To find the crystal among 10 films that contain silicon whose work function is 4.27 eV, within 0.03 eV, the candidates were calculated one by one with Quantum ESPRESSO at the PBEsol level.

Earlier calculations provide the mean nearest-neighbour distance of all the candidates, and these values are collected in the following table.

| candidate | crystal structure | film | mean nearest-neighbour distance (Å) |
|---|---|---|---|
| W2MoSi6(001) | C222 | 13.2 Å | 2.5008 |
| CaAl2Si2(11-20) | P-3m1 | 6.2 Å | 2.5739 |
| ScSi(001) | Cmcm | 10.9 Å | 2.5626 |
| Ti2Si3Ge(100) | C2 | 8.4 Å | 2.5350 |
| HfCoNiSi2(100) | I-4m2 | 5.5 Å | 2.3099 |
| Ti2NiPtSi2(010) | P2_1/m | 5.6 Å | 2.3772 |
| Ni3Cu2Si4(111) | – | 9 Å, Cu at the surface | 2.2424 |
| SiC(10-10) | NiAs type | 12.4 Å | 1.9955 |
| PtSi(010) | Pnma | 9.0 Å | 2.3766 |
| Hf2GaSi(100) | Pmn2_1 | 5.6 Å | 2.5987 |

Among films that contain silicon, previous results suggest that when the mean nearest-neighbour distance is larger, the work function is mostly smaller, so this relation was used to select candidates.

The first calculation was done for SiC(10-10), and the result is 5.97 eV. The result is too high, which points to a larger mean nearest-neighbour distance. The next candidate is therefore Ti2Si3Ge(100), with a mean nearest-neighbour distance of 2.5350 Å, and it gives 4.27 eV. This is close enough to the target of 4.27 eV, so this crystal is the one that was sought, found after two runs.